### Screening crystals that contain platinum by volume per atom

The question here is which of 9 crystals that contain platinum has a volume per atom of 13.24 Å³, within 0.40 Å³. We calculate the volume per atom one candidate at a time, with PBEsol in GPAW.

To guide the choice, here is the known mean atomic mass of each candidate.

```json
[
  {"candidate": "CoPtSiGe", "structure": "Pmn2_1", "mean atomic mass (u)": 88.7},
  {"candidate": "PtTeSe", "structure": "P3m1", "mean atomic mass (u)": 133.9},
  {"candidate": "Ni3Pt", "structure": "Cmmm", "mean atomic mass (u)": 92.8},
  {"candidate": "VPt", "structure": "Pmma", "mean atomic mass (u)": 123.0},
  {"candidate": "CoPtSi2", "structure": "Pmc2_1", "mean atomic mass (u)": 77.5},
  {"candidate": "Fe3Pt", "structure": "P4/mmm", "mean atomic mass (u)": 90.7},
  {"candidate": "NiPdPtRu", "structure": "Pmmm", "mean atomic mass (u)": 115.3},
  {"candidate": "CoNiPt2Si2", "structure": "R3m", "mean atomic mass (u)": 94.0},
  {"candidate": "PtSn4", "structure": "Ccce", "mean atomic mass (u)": 134.0}
]
```

For crystals that contain platinum, earlier calculations suggest that mean atomic mass and volume per atom tend to rise together. The choice of the next candidate follows this trend. To begin, we calculate CoNiPt2Si2 and obtain 14.14 Å³. Above target. Going to a lower mean atomic mass, we calculate CoPtSiGe (88.7 u) and get 13.88 Å³. The result is above the target. Next is CoPtSi2, whose mean atomic mass is lower at 77.5 u, and it comes out at 13.14 Å³. The result lies within the tolerance, which makes this crystal the answer.